Calculations with PBE+D3(BJ) in Quantum ESPRESSO 7.5 are used to identify which of 13 point defects in crystals that contain iodine reaches a change in volume per atom of 1.31 %, within 0.10 %. The candidates are treated one at a time. Previous calculations have established the distance to the site's neighbours of all the candidates, which are summarised in the table below.

| candidate | crystal structure | defect | mean distance to neighbours (Å) |
|---|---|---|---|
| MgCdI2Br2 | Pmm2 | 25% Te | 2.7750 |
| BeI2 | Ibam | 25% B | 2.3895 |
| Bi2TeI | R-3m | 25% Br | 2.9644 |
| CdHgI4 | P-4m2 | 6.25% Te | 2.7679 |
| Cd2Hg2I5Cl3 | Pmm2 | Al-doped, cell of 24 atoms | 2.5560 |
| SbSeI | Pnma | Br-doped, cell of 24 atoms | 2.9653 |
| BiSI | Pnma | Se-doped, cell of 24 atoms | 2.8150 |
| SbSI | Pnma | Bi-doped, cell of 24 atoms | 2.7452 |
| SbI4 | Imma | Pb-doped, cell of 30 atoms | 3.2102 |
| BiI | C2/m | Pb-doped, cell of 24 atoms | 3.2002 |
| HgIBr | P-4m2 | 25% Te | 2.7284 |
| CuI | P3m1 | 5.56% Te | 2.5700 |
| CdI2 | P3m1 | 4.17% Se | 2.7183 |

For point defects in crystals that contain iodine, earlier work suggests a general tendency: where the distance to the site's neighbours is larger, the change in volume per atom is mostly larger as well. The search makes use of this.

The first candidate is HgIBr with 25% Te, whose change in volume per atom comes out as −0.16 %.

Since the value is too low, the next candidate should have a larger distance to the site's neighbours. Br-doped SbSeI, with 2.9653 Å, gives 0.98 %.

With the value below the target, Pb-doped BiI is chosen for its larger distance to the site's neighbours of 3.2002 Å. Its result is −0.55 %.

The result for Pb-doped BiI moved away from the target, against the rule of thumb, so the distance to the site's neighbours is evidently not all that counts. The search continues. With the value below the target, Pb-doped SbI4 is chosen for its larger distance to the site's neighbours of 3.2102 Å. Its result is 1.37 %.

This crystal is therefore the one sought, and the search ends here.